### Finding the strain along [001] under uniaxial stress that gives SiO2 (P4_2/mnm) a target maximum zone-centre phonon frequency without LO shift

For SiO2 (P4_2/mnm), find the strain along [001] under uniaxial stress that gives a maximum zone-centre phonon frequency without LO shift of 899.2 cm⁻¹, within 0.4 cm⁻¹. Method PBE, program unnamed. Settings other than -1, 0, +1 and +2 % cannot be run.

At -1 % the result is 907.0 cm⁻¹.

Since the first run already sat at an end of the range and came out too high, the search can only move the other way. 0 % gives 904.2 cm⁻¹.

The last two points, joined by a straight line, give about +1.8 %. Closest available is +2 %, giving 899.0 cm⁻¹.

That meets the target of 899.2 cm⁻¹ within tolerance after three runs. Search complete.